The question addressed was at which pressure the mean nearest-neighbour distance of WN (WC type) attains 2.1735 Å, within 0.0010 Å. It was answered by PBE calculations performed with the unnamed plane-wave code. Calculations can be performed only at the following settings: 0, 4, 8 and 16 GPa.

A first calculation was made at 8 GPa, yielding 2.1874 Å. A value that is too high has been obtained up to this point. Since pressure usually brings the atoms closer together, the setting 16 GPa is selected next, and the result is 2.1741 Å. The tolerance is met, and the search is concluded with two runs in total.